The aim was to find, among 10 crystals that contain lithium, a crystal with an elastic constant C33 of 244 GPa within 8 GPa. Calculations used PET-OMAD-S in UPET, one candidate after another. Earlier calculations provide the volume per atom for all candidates. The table lists them.

```
candidate	volume per atom (Å³)
Na2LiCuSe2 (P-6m2)	19.7
LiMgPt6 (P4/mmm)	14.5
Li2PbAsN (P4/mmm)	16.0
LiAgSe (P4/mmm)	23.0
Na2LiInP2 (P-4m2)	20.3
Li7TaO6 (R3)	9.2
LiCoO2 (R-3m)	7.9
Li2TiWO6 (R3)	9.9
LiBeSb (P4/nmm)	17.4
LiMg (WC type)	20.9
```

The choice of candidates followed a trend from earlier results for crystals that contain lithium. In these, the elastic constant C33 mostly falls as the volume per atom rises.

The first candidate is LiBeSb. Its elastic constant C33 is 62 GPa. The result falls short of the target. LiCoO2, with its smaller volume per atom of 7.9 Å³, gives 238 GPa. This crystal meets the target of 244 GPa, and the search ends.